**The density of Ga3InSb3P (R3m) as a function of share of Sb replaced by Bi**

I sought the share of Sb replaced by Bi at which the density of Ga3InSb3P (R3m) comes to 6.4 g/cm³ with a tolerance of 0.1 g/cm³, running PET-OMAD-S calculations in UPET at several settings. Calculations are available only at the following settings: 0, 33.3, 66.7 and 100 %.

The first run, at 0 %, gives 5.4 g/cm³.

I began at one end of the range of settings, and the result there was too low. All remaining candidates lie on the opposite side, so the second run uses 66.7 %. It gives 6.4 g/cm³.

This meets the target of 6.4 g/cm³ within the tolerance, which concludes the search.